# Al (fcc): the pressure needed for a target Fermi velocity

For Al (fcc), the pressure is sought that brings the Fermi velocity to 15.07 ×10⁵ m/s, within 0.02 ×10⁵ m/s, using PBE calculations in VASP. The accessible settings are limited to 0, 3, 6, 9 and 12 GPa.

The search starts at 9 GPa, which gives 14.68 ×10⁵ m/s. Below the target, and with one run the way to go is unclear. The run at 6 GPa gives 14.76 ×10⁵ m/s. Still short of the target after a step in the right direction. Going on to 3 GPa gives 14.89 ×10⁵ m/s. By a linear estimate the target lies at about −1.2 GPa. The run at 0 GPa, the nearest setting, gives 15.06 ×10⁵ m/s. The value falls within the tolerance, and no further runs are needed.